Our task is to find a crystal. It should have a band gap of 2.408 eV, within 0.040 eV. The candidates are 10 crystals that contain sulfur, and we calculate them one by one with B3LYP in the unnamed plane-wave code. All structures had been relaxed in advance. That relaxation used PBE+D3(BJ), a different method.

We already know the mean atomic mass of each candidate. They are shown in the table below.

| candidate | structure | mean atomic mass (u) |
|---|---|---|
| Ga2In2Se3S | P3m1 | 79.76 |
| AlGa3In4Se6S2 | P3m1 | 77.09 |
| SnS2 | CdI2 type | 60.94 |
| ZrPtSe2S2 | P2/m | 84.73 |
| PtSnSe2S2 | P2/m | 89.31 |
| HfPtSe2S2 | P2/m | 99.27 |
| AlGaIn2Se3S | P3m1 | 74.41 |
| Al2In2Se3S | P3m1 | 69.07 |
| TiPtSe2S2 | P2/m | 77.50 |
| Al3GaIn4Se6S2 | P3m1 | 71.74 |

We can use earlier results for crystals that contain sulfur. In these, a higher mean atomic mass usually comes with a smaller band gap. So the mean atomic mass helps us choose. Our first choice is HfPtSe2S2. For it we obtain 1.467 eV. This result is too low. So we pick a crystal with a lower mean atomic mass. We choose AlGa3In4Se6S2, whose mean atomic mass is 77.09 u. It gives 1.579 eV. The result is below what we want. We turn to SnS2, which has a lower mean atomic mass of 60.94 u. Its calculation gives 2.430 eV. Here we have found the crystal we were looking for. No more candidates need checking.